Setting the pressure to reach a chosen band gap in Te (R-3)

The task is to set the pressure so that the band gap of Te (R-3) is 0.94 eV, give or take 0.03 eV. We use sX-LDA calculations in VASP. The structures used here come from an earlier relaxation with HSE06. The runs are limited to 0, 0.5, 1 and 2 GPa.

The first run is at 0 GPa. It gives 1.15 eV. The search started at one end of the range, and the result was too high. That leaves only the settings on one side. I chose 0.5 GPa for the next run. The result was 0.93 eV. This is within the tolerance of the target, so the search ends. Between the runs, interpolation gives about 0.477 GPa for exactly 0.94 eV.